### Which of the crystals of three elements has the wanted density

The task is to find, among 9 crystals of three elements, one whose density is 4.883 g/cm³ within 0.200 g/cm³. The density comes from PBE calculations in Quantum ESPRESSO 7.5, run for one candidate at a time. The mean atomic mass is already known for every candidate and is listed below.

```
candidate  structure  mean atomic mass (u)
Cd2SiO4       I4/mmm                    45
Co2IrSi6      I4/mmm                    53
Ta2VC3          Immm                    75
Al2CdTe4         I-4                    97
CaCN2           R-3m                    20
HgPbSe2         P3m1                   141
TaSbO5          I4mm                    55
MgCuO2            Cm                    30
BaPtSn         P-6m2                   150
```

In earlier results for crystals of three elements, the mean atomic mass and the density mostly rise together. A higher mean atomic mass therefore points to a higher density, and that guides the choice.

The first candidate is BaPtSn, with a density of 8.216 g/cm³.

That is too high, so the next pick has a lower mean atomic mass: Al2CdTe4, with 97 u. It gives 4.768 g/cm³.

That matches the target within the tolerance, so the search stops with this crystal.